The question is at what strain along [1-100] under uniaxial stress the density of states near the Fermi level of ReMoSeS3 (P3m1) equals 0.353 states/eV per atom, give or take 0.007 states/eV per atom. Each run is an r2SCAN calculation in the unnamed plane-wave code. The structures come from an earlier relaxation with PBE+D3(BJ). Only a fixed set of settings can be run here: -3, -1.5, 0, +1.5 and +3 %.

Run one is at +3 % and yields 0.485 states/eV per atom.

We started at the end of the range, and the result came out too high. That leaves settings on one side only. Next is 0 %, which gives 0.408 states/eV per atom.

Going by a straight line through the last two results, the target should be near -2.1 %. At -1.5 %, the nearest setting, we get 0.383 states/eV per atom.

The last two runs, joined by a straight line, point to about -3.3 %. So the next run is at -3 %, the nearest setting available, and it gives 0.354 states/eV per atom.

Good enough. The search is finished.